### Which strain along [001] under uniaxial stress gives SnO2 (rutile) the wanted uniaxial stress

This search sought the strain along [001] under uniaxial stress giving SnO2 (rutile) a uniaxial stress of 5.34 GPa, within 0.50 GPa. All runs used SevenNet-l3i5+D3(BJ) with SevenNet 0.13.0. Runs were possible only at -2, -1, +1 and +2 %.

Run 1 was made at -2 % and gave -5.76 GPa. The value so far was too low. Since more stretching needs more tensile stress, the next run used +1 %, which gave 2.66 GPa. A linear estimate from the last two runs put the target near +2.0 %. The run at +2 %, the closest setting available, gave 5.20 GPa. The tolerance was met at this point, and the search for 5.34 GPa was complete.